At which pressure does the volume per atom of Fe2Co2N (P4/mmm) reach 10.31 Å³, within 0.02 Å³? We answer this with a series of PBE calculations in VASP 6.6.1. Only the settings 0, 2.5, 5, 7.5 and 10 GPa were available for the calculations, and any answer must be drawn from them.

At 2.5 GPa, the initial run gives 10.42 Å³. The value so far was too high. Because pressure lowers the volume per atom, the next run used 5 GPa, which gave 10.31 Å³. This lies within the tolerance, so the search ends here.